## A search among films that contain strontium for a given minimum direct gap

Which of 15 films that contain strontium has a minimum direct gap of 3.0 eV, within 0.1 eV? The minimum direct gap is calculated for one candidate at a time, with r2SCAN in the unnamed code. The mean nearest-neighbour distance of every candidate is known from earlier calculations. We list them below.

```json
[
  {"candidate": "Sr3Al2O6(101)", "crystal structure": "I4/mmm", "film": "7.4 Å", "mean nearest-neighbour distance (Å)": 2.015},
  {"candidate": "Sr2ZnCu2S2O2(100)", "crystal structure": "I4/mmm", "film": "4.0 Å", "mean nearest-neighbour distance (Å)": 2.205},
  {"candidate": "Sr3SiO(001)", "crystal structure": "Pnma", "film": "3.5 Å", "mean nearest-neighbour distance (Å)": 2.576},
  {"candidate": "Sr2TiO4(100)", "crystal structure": "I4/mmm", "film": "3.9 Å", "mean nearest-neighbour distance (Å)": 2.048},
  {"candidate": "SrZrTiPbO6(100)", "crystal structure": "I-4", "film": "5.7 Å", "mean nearest-neighbour distance (Å)": 1.982},
  {"candidate": "BaSr2CaO4(11-20)", "crystal structure": "–", "film": "8 Å, Ca at the surface", "mean nearest-neighbour distance (Å)": 2.350},
  {"candidate": "SrBiIO2(100)", "crystal structure": "Cmcm", "film": "11.7 Å", "mean nearest-neighbour distance (Å)": 2.449},
  {"candidate": "Sr5TeSe4(001)", "crystal structure": "I4/m", "film": "9.4 Å", "mean nearest-neighbour distance (Å)": 3.116},
  {"candidate": "SrAlGaSe4(100)", "crystal structure": "P4/nbm", "film": "11.5 Å", "mean nearest-neighbour distance (Å)": 2.520},
  {"candidate": "Sr2SnO4(110)", "crystal structure": "Cmce", "film": "10.4 Å", "mean nearest-neighbour distance (Å)": 2.139},
  {"candidate": "BaSrZn2S2O2(010)", "crystal structure": "Amm2", "film": "5.8 Å", "mean nearest-neighbour distance (Å)": 2.193},
  {"candidate": "SrCaZn4P4(010)", "crystal structure": "C2/m", "film": "8.0 Å", "mean nearest-neighbour distance (Å)": 2.486},
  {"candidate": "Sr2SO3(100)", "crystal structure": "–", "film": "10 Å, S at the surface", "mean nearest-neighbour distance (Å)": 1.914},
  {"candidate": "SrTa2O6(11-20)", "crystal structure": "P-31m", "film": "7.9 Å", "mean nearest-neighbour distance (Å)": 1.976},
  {"candidate": "Sr2Au2AsP(11-20)", "crystal structure": "P-6m2", "film": "4.4 Å", "mean nearest-neighbour distance (Å)": 2.639}
]
```

For films that contain strontium, earlier results link the mean nearest-neighbour distance and the minimum direct gap. A larger mean nearest-neighbour distance mostly means a smaller minimum direct gap. The choice of candidates follows this rule.

The first candidate is Sr2TiO4(100). Its minimum direct gap comes out at 3.5 eV. The value exceeds the target. Sr2ZnCu2S2O2(100), whose mean nearest-neighbour distance is larger at 2.205 Å, is calculated next. It gives 0.4 eV. This is under the target. Next is Sr2SnO4(110), with a smaller mean nearest-neighbour distance of 2.139 Å. The result is 2.8 eV. The search ends without a match. From the results so far and the search rule, the wanted crystal should have a mean nearest-neighbour distance between 2.048 Å and 2.139 Å. No untried candidate lies in that range. The closest result was that of Sr2SnO4(110), at 2.8 eV.